The question is at which thickness of a film with (11-20) faces the ionisation energy of GaInAs2 (P3m1) reaches 4.90 eV, within 0.02 eV. I answered it with calculations using BLYP in SIESTA. The crystal structures had been relaxed with PBEsol before these calculations. As for the grid, it covers 4.1, 6.2, 8.3 and 10.3 Å and nothing in between, since no other settings could be run.

A first run at 8.3 Å yields 4.81 eV. To see which way to go from a value that is too low, a second run at 10.3 Å is needed. It gives 4.68 eV.

Wrong direction. Going to the other side, at 6.2 Å, gives 4.89 eV. That is within tolerance of the target, so the search stops here.

All runs in one place, in the order they were done:

| thickness (Å) | ionisation energy (eV) |
|---|---|
| 8.3 | 4.81 |
| 10.3 | 4.68 |
| 6.2 | 4.89 |